# Searching over the strain along [010] under uniaxial stress for a wanted volume per atom of La3Al2Ga2Cl (Cm)

We look for the strain along [010] under uniaxial stress at which La3Al2Ga2Cl (Cm) has a volume per atom of 24.69 Å³. A result within 0.02 Å³ of this counts as a match. All runs use MACE-MPA-0 in MACE. Before we look for an answer, keep in mind that calculations can only be run at a fixed set of settings, namely -0.8, 0, +0.8 and +1.6 %.

The search starts at 0 %, where the result is 24.79 Å³. The value so far is too high. We know that stretching a crystal usually gives it more volume, so the next setting should lie on the side this points to. We try -0.8 %, which gives 24.69 Å³. This is close enough to the target of 24.69 Å³, so the search ends after two runs.